## Finding a crystal with a wanted transverse speed of sound among crystals of space group P6/mmm

The aim is to find, among 14 crystals of space group P6/mmm, one with a transverse speed of sound of 1.908 km/s (tolerance 0.200 km/s). Each candidate is calculated in turn with PBE in GPAW.

Earlier calculations give the mean nearest-neighbour distance of each candidate:

| candidate | mean nearest-neighbour distance (Å) |
|---|---|
| TaB2 | 2.0065 |
| Li2Ag | 2.6692 |
| VB2 | 1.9223 |
| TiB2 | 1.9607 |
| Hf | 2.9576 |
| WO3 | 1.9151 |
| HfB2 | 2.0514 |
| ZrBe5 | 2.2535 |
| HfBe5 | 2.2406 |
| NbB2 | 2.0101 |
| YGa2 | 2.6940 |
| ZnBe5 | 2.2030 |
| Ti | 2.7043 |
| Li2La | 3.1420 |

For crystals of space group P6/mmm, earlier results mostly pair a larger mean nearest-neighbour distance with a lower transverse speed of sound, and this guides the search.

The search begins with YGa2, at 2.905 km/s. Since the value is too high, we pick Hf with its larger mean nearest-neighbour distance (2.9576 Å) and obtain 2.156 km/s. By a straight line through the last two results, the target lies at a mean nearest-neighbour distance of about 3.0449 Å. The closest remaining crystal, Li2La (3.1420 Å), gives 1.909 km/s. The result is within tolerance, so this is the crystal sought, and the search ends after three runs.